The goal is to find the biaxial strain in the (001) plane at which the mean nearest-neighbour distance of NiPtGe2 (Pmn2_1) comes to 2.4160 Å, give or take 0.0004 Å. The tool for this is PBEsol, run in VASP. The calculations could be run only at -1, -0.5, 0, +0.5 and +1 %.

The search begins at 0 %, which gives 2.4179 Å.

The value stands too high at this point. Because stretching a crystal usually moves its atoms apart, the right move is clear. The search goes to -0.5 %. There it finds 2.4160 Å. This result is close enough to the target of 2.4160 Å. The search is over after two runs.